The task is to find, among 12 crystals of space group P-1, a crystal whose volume per atom lies within 0.4 Å³ of 18.0 Å³. Candidates are calculated one after the other with PBE+U in VASP.

The mean atomic mass of each candidate is already known and is listed below.

| candidate | mean atomic mass (u) |
|---|---|
| Na4CoP2O8 | 22.7 |
| Li3Fe2SnO6 | 28.9 |
| ZnFeC2O6 | 24.1 |
| Rb6CoGe2O8 | 49.7 |
| Cs2K2Co3O5 | 50.1 |
| K3MnF6 | 28.6 |
| Rb4Mn3O6 | 46.4 |
| V6Zn2NiO18 | 29.0 |
| Sr2Mn7F18 | 33.4 |
| VCu3I6O18 | 46.1 |
| Ni5Ag2Ge4O14 | 40.9 |
| Rb3NiF6 | 42.9 |

For crystals of space group P-1, earlier results indicate that the mean atomic mass and the volume per atom tend to rise together: a higher mean atomic mass mostly means a larger volume per atom. The choice of candidates follows this.

The search starts with V6Zn2NiO18, which gives a volume per atom of 11.7 Å³.

The result is too low. Turning to a higher mean atomic mass, the next candidate is VCu3I6O18 (46.1 u), which gives 15.7 Å³.

This is below the target, and Cs2K2Co3O5 is chosen next for its higher mean atomic mass of 50.1 u. It yields 18.2 Å³.

The crystal therefore meets the condition, and no further candidates need to be checked.